The aim here is to find the biaxial strain in the (001) plane for which NbInO4 (Cmmm) has a density of 6.103 g/cm³, to within 0.010 g/cm³. Calculations were carried out with SIESTA at the LDA level. Runs are available at -1, 0, +1 and +2 % and at no other settings.

Starting at 0 %, we obtain 6.190 g/cm³. Because stretching a crystal usually lowers its density, a result that is too high points towards +2 %. The calculation at that setting gives 6.021 g/cm³. From the last two runs, a linear estimate puts the target at approximately +1.0 %. At +1 %, the closest available setting, the value is 6.106 g/cm³. This lies within the tolerance, and the search ends here.

The following table gives every run mentioned above, in the sequence in which the runs were carried out.

```
strain (%)  density (g/cm³)
0                     6.190
2                     6.021
1                     6.106
```